The question addressed here is what biaxial strain in the (001) plane gives K6ZnCdH10 (I-42m) a strain normal to the plane of 1.4 %, to within 0.1 %. Each step is a calculation with r2SCAN, carried out in VASP 6.6.1. The available settings are limited to -2, -1, +1 and +2 %.

The first run, at +2 %, gives -1.3 %. The value so far is too low. Since a crystal that is stretched in a plane usually gets thinner across it, the next run used -1 %, which gave 0.7 %. On a straight-line estimate the target falls at about -2.0 %, so the next run is at the nearest setting, -2 %. It gives 1.4 %. This is within the tolerance of the target, so the search ends here.